PBE calculations in CP2K are used to find the biaxial strain in the (001) plane at which the density of states near the Fermi level of TiNbRu2 (Pmma) equals 0.70 states/eV per atom to within 0.01 states/eV per atom. Runs are available at -2, -1, 0, +1 and +2 % and at no other settings.

A first calculation at +2 % returns 0.75 states/eV per atom.

With the first run at a limit of the range and its value too high, the remaining choices all lie on one side. The run at +1 % yields 0.70 states/eV per atom. That is within the tolerance, and the search stops here, after two runs in total.